The question for MgCN2 (R-3m) is which share of Mg replaced by Cd gives a lattice parameter b of 3.542 Å within 0.010 Å. Runs with PET-MAD-S 1.6 in UPET settle it. The available runs cover 0, 33.3, 66.7 and 100 % and no other settings.

The first run, at 66.7 %, gives 3.453 Å. Too low, but a single run does not tell us the direction. At 33.3 % the result is 3.362 Å. The straight line through the last two results meets the target at roughly 99 %. Running at the nearest setting, 100 %, gives 3.548 Å. That meets the target of 3.542 Å within the tolerance. The search ends after three runs.